My goal was a volume per atom of 32.83 Å³ for ZnIn2Te4 (I-4), within 0.20 Å³, by adjusting the pressure. I did the calculations in the unnamed code at the PBEsol level. I can't choose the setting freely. The runs can be done at 0, 1.5, 3 and 6 GPa and at no other values.

I started at 6 GPa and got 28.53 Å³. The last result was too low, and since pressure lowers the volume per atom, 3 GPa was the sensible next setting. That run gave 30.18 Å³.

The direction was right but the step too small, so the next run was at 1.5 GPa, which gave 31.29 Å³. A linear estimate from the two latest runs gives about −0.6 GPa. The nearest available setting is 0 GPa, and there the result was 32.73 Å³. That falls within the tolerance, so I did not need further runs. It took four runs in all.